Looking through crystals of space group I4_1/amd that contain oxygen for a target elastic constant C44

The goal here is to find, among 10 crystals of space group I4_1/amd that contain oxygen, a crystal with an elastic constant C44 of 85.82 GPa, within 3.00 GPa. Each candidate is calculated separately with PET-OMAD-S in UPET. The table below collects the mean nearest-neighbour distance of the candidates, taken from earlier calculations.

| candidate | mean nearest-neighbour distance (Å) |
|---|---|
| LiInO2 | 2.171 |
| CaWO4 | 1.878 |
| YTaO4 | 1.917 |
| HfSiO4 | 1.711 |
| ScAsO4 | 1.791 |
| InPO4 | 1.664 |
| SnO2 | 2.062 |
| BaCu2O2 | 1.980 |
| TiO2 | 1.926 |
| YVO4 | 1.804 |

Among crystals of space group I4_1/amd that contain oxygen, earlier results suggest that the elastic constant C44 is mostly lower when the mean nearest-neighbour distance is larger. The search makes use of this trend.

1. The first candidate is SnO2, with an elastic constant C44 of 29.02 GPa.
2. Since the result is below the target, we look for a smaller mean nearest-neighbour distance. ScAsO4, at 1.791 Å, gives 80.65 GPa.
3. The value lies below the target. We therefore choose a crystal with a smaller mean nearest-neighbour distance, namely HfSiO4 (1.711 Å), which gives 108.97 GPa.

After three runs, the search ends without a match. From the results so far and the rule that guided the search, the crystal we are looking for should have a mean nearest-neighbour distance between 1.711 Å and 1.791 Å. However, none of the untried candidates falls in that range. The closest result was that of ScAsO4, at 80.65 GPa.